### Finding the pressure at which K2TaCl6 (Fm-3m) reaches a given density

Our task is to locate the pressure that brings the density of K2TaCl6 (Fm-3m) to 3.457 g/cm³, within 0.020 g/cm³, by means of PBEsol calculations in Quantum ESPRESSO. The admissible settings for a run are 0, 0.5, 1 and 2 GPa. No other values can be treated.

At 0 GPa, the initial run gives 3.349 g/cm³. We know from physics that pressure raises the density. With the present value too low, the appropriate next setting is 0.5 GPa, and the calculation there gives 3.448 g/cm³. This agrees with the target within the tolerance, and the search concludes.